Target: a minimum optical phonon frequency of 318.58 cm⁻¹ for CoSi2 (fluorite), within 2.00 cm⁻¹. The biaxial strain in the (001) plane is varied in PBEsol runs with GPAW. Runs are possible only at -4.5, -3, -1.5 and 0 %.

At 0 %, the first run gives 341.70 cm⁻¹. Because the first run already sits at the end of the available range and its result is too high, the search continues on the one remaining side with -1.5 %, which yields 328.54 cm⁻¹. A straight line through the two latest runs hits the target at about -2.6 %. At -3 %, the nearest available setting, the result is 317.29 cm⁻¹. The result is within tolerance, which ends the search after three runs.

In order of execution, the runs described above were:

```
strain (%)  min. optical phonon at Γ (cm⁻¹)
0                                    341.70
-1.5                                 328.54
-3                                   317.29
```